Finding the strain along [111] under uniaxial stress that gives ZnSe (zinc blende) a chosen transverse strain

This section looks for the strain along [111] under uniaxial stress that gives ZnSe (zinc blende) a transverse strain of 0.3 %, allowing a tolerance of 0.1 %. The calculations were carried out with MACE-MPA-0 in MACE. It should be said that runs could only be carried out at -2, -1, +1 and +2 %, and no intermediate settings were considered.

Starting at −2 % gives a value of 0.5 %.

It is known that a crystal that is stretched in one direction usually shrinks across it. As the result up to this point was too high, this pointed towards +1 %, which gave −0.2 %.

A straight line through the last two runs reaches the target at about −1.1 %. The nearest available setting is −1 %, which gives 0.2 %.

This lies close enough to the target of 0.3 %, and the search was therefore stopped after three runs.

For reference, every run is summarised in the following table in the order it was performed.

```
strain (%)  transverse strain (%)
−2                            0.5
1                            −0.2
−1                            0.2
```